### Which biaxial strain in the (0001) plane gives BP (P6_3/mmc) the band gap we want

I search for the biaxial strain in the (0001) plane that gives BP (P6_3/mmc) a band gap of 1.26 eV, within 0.01 eV. The runs use B1WC in VASP 6.6.1. For the structures, I rely on relaxations done with r2SCAN+rVV10 before the present calculations. The available runs cover -1.5, -0.75, 0, +0.75 and +1.5 %, with nothing in between.

The first result, at 0 %, is 1.32 eV. The value lies above the target. To find the direction, I add a run at +0.75 %, which gives 1.35 eV.

Drawing a straight line through the last two results, I expect the target near -1.50 %. I run the nearest available setting, -1.5 %, and get 1.26 eV. It falls within the tolerance, which ends the search after three runs.